Among 14 crystals of space group C2/m that contain nickel we look for a crystal whose shear modulus is 76.74 GPa to within 1.00 GPa. Each candidate is calculated separately with EAM, using LAMMPS 22 Jul 2025.

For each candidate, the table lists the volume per atom obtained in earlier calculations.

| candidate | volume per atom (Å³) |
|---|---|
| FeCo3Ni3Pt | 11.225 |
| CoNi2Pd | 12.132 |
| Fe7Ni | 11.491 |
| Ni7Pd | 11.463 |
| Fe2CoNi3Pd2 | 12.328 |
| FeNi4 | 10.642 |
| Ni8Pd3Pt | 12.225 |
| Fe2Ni2Mo | 12.508 |
| Ni12Pd2Pt | 11.775 |
| Co3Ni3Pt2 | 11.688 |
| Ta4Co7Ni | 12.980 |
| Ni12PdPt2 | 11.703 |
| Fe4Ni | 11.348 |
| Ni2AgAu | 14.410 |

For crystals of space group C2/m that contain nickel, earlier results suggest that a larger volume per atom usually comes with a lower shear modulus, so the choice follows that trend.

1. We start with FeNi4, which gives 102.04 GPa.
2. A candidate with a larger volume per atom should bring the value down. The next one is Ni8Pd3Pt, whose volume per atom is 12.225 Å³, and it gives 58.71 GPa.
3. Joining the last two results by a straight line gives a volume per atom of about 11.566 Å³ for the target. Among those left, Fe7Ni is closest, at 11.491 Å³, and it gives 77.03 GPa.

The search ends here after three runs: this crystal meets the target.